### Search over biaxial strain in the (001) plane for a wanted density of SiGe (Imm2)

This workflow looks for the biaxial strain in the (001) plane that brings the density of SiGe (Imm2) to 3.71 g/cm³, allowing a deviation of 0.01 g/cm³, and answers the question with GFN1-xTB calculations in tblite 0.8.0. Calculations are limited to a fixed set of settings, namely -2, -1, 0, +1 and +2 %.

The search begins at 0 %, where the calculation gives 3.62 g/cm³. The value obtained so far is too low. Because stretching a crystal usually lowers its density, the search moves to -2 %, which gives 3.71 g/cm³. The target is met at -2 %, with 3.71 g/cm³, and the workflow finishes after two runs.